**A crystal with a set ionisation energy, chosen from films that contain vanadium**

The ionisation energy of 11 films that contain vanadium is calculated one by one with r2SCAN in VASP until one comes within 0.10 eV of 5.35 eV. Earlier calculations give the following band gap for each of the candidates.

```json
[
  {"candidate": "V2Zn2O7(110)", "crystal structure": "C2/m", "film": "15.1 Å", "band gap (eV)": 2.53},
  {"candidate": "NbVO5(010)", "crystal structure": "Cm", "film": "5.6 Å", "band gap (eV)": 2.02},
  {"candidate": "YVO4(001)", "crystal structure": "I4_1/a", "film": "5.6 Å", "band gap (eV)": 3.51},
  {"candidate": "BiVO4(001)", "crystal structure": "I4_1/a", "film": "8.7 Å", "band gap (eV)": 2.22},
  {"candidate": "MgV2O6(010)", "crystal structure": "C2/m", "film": "6.9 Å", "band gap (eV)": 3.07},
  {"candidate": "V2CdO6(010)", "crystal structure": "C2/m", "film": "3.6 Å", "band gap (eV)": 2.91},
  {"candidate": "VO2(001)", "crystal structure": "P4_2/mnm", "film": "4.2 Å", "band gap (eV)": 0.30},
  {"candidate": "Li2VO2F(110)", "crystal structure": "C2/m", "film": "7.9 Å", "band gap (eV)": 0.64},
  {"candidate": "VGe2Sb(11-20)", "crystal structure": "R3m", "film": "3.6 Å", "band gap (eV)": 0.40},
  {"candidate": "V2O5(010)", "crystal structure": "Pmmn", "film": "11.6 Å", "band gap (eV)": 1.43},
  {"candidate": "NbVO4(100)", "crystal structure": "P-42_1m", "film": "9.4 Å", "band gap (eV)": 0.55}
]
```

Earlier results for films that contain vanadium show that those with a larger band gap mostly have a higher ionisation energy. This guides the choice of the next candidate.

The search starts with NbVO5(010), which gives an ionisation energy of 6.84 eV. The result is too high. Turning to a smaller band gap, the next candidate is NbVO4(100) (0.55 eV), which gives 5.65 eV. This is too high, so a crystal with a smaller band gap is next: VO2(001), whose band gap is 0.30 eV. It gives 5.33 eV. With this, the search has found the crystal it was looking for after three runs.